## Screening crystals that contain ruthenium by density of states near the Fermi level

We searched 13 crystals that contain ruthenium for a density of states near the Fermi level of 0.359 states/eV per atom within 0.040 states/eV per atom, running PBEsol in PySCF 2.15.1 on one candidate at a time. Before these calculations, the crystal structures were relaxed with r2SCAN.

The mean atomic mass was already known for each candidate and is listed below.

```
candidate    structure  mean atomic mass (u)
VRu          CsCl type                  76.0
Ba2NbRuO6       P4/mmm                  56.5
RuSi         CsCl type                  64.6
Al4Ir2Ru2Mo       P3m1                  87.8
Ru3SiGe4          P3m1                  77.7
Nb3Ru4Mo          Pmmm                  97.4
AlRu         CsCl type                  64.0
RuSi         NiAs type                  64.6
HfRuSi           P-62m                 102.5
ZrRuPb2O6        Fm-3m                  70.3
Ba2NbRuO6        Fm-3m                  56.5
PtRu9            P-6m2                 110.5
PtRu           WC type                 148.1
```

In earlier results for crystals that contain ruthenium, the density of states near the Fermi level was mostly higher when the mean atomic mass was higher. The candidates were chosen with this in mind.

The search began with Ru3SiGe4, at 0.689 states/eV per atom.

Too high: the next choice was Ba2NbRuO6 (P4/mmm), whose mean atomic mass was lower at 56.5 u. The result was 0.332 states/eV per atom.

This was the crystal being looked for, and the search ended there.